# Setting the minimum direct gap of ZnSiO3 (R32) by strain along [0001] under uniaxial stress

At which strain along [0001] under uniaxial stress does the minimum direct gap of ZnSiO3 (R32) reach 5.0 eV, within 0.1 eV? Calculations with HSE06@PBE in GPAW are used to find out. The structures used here had been relaxed beforehand with a different method, PBE. Runs can be done only at 0, +1.2, +2.4 and +3.6 %, and at no other settings.

Run one is at +1.2 % and comes out at 5.3 eV. Since the result is above the target and one run cannot show the way, the next run is at +2.4 %. It comes out at 5.2 eV. The last step went the right way but not far enough, so the next run goes further, to +3.6 %. It gives 5.0 eV. This result is within tolerance, and the search is done.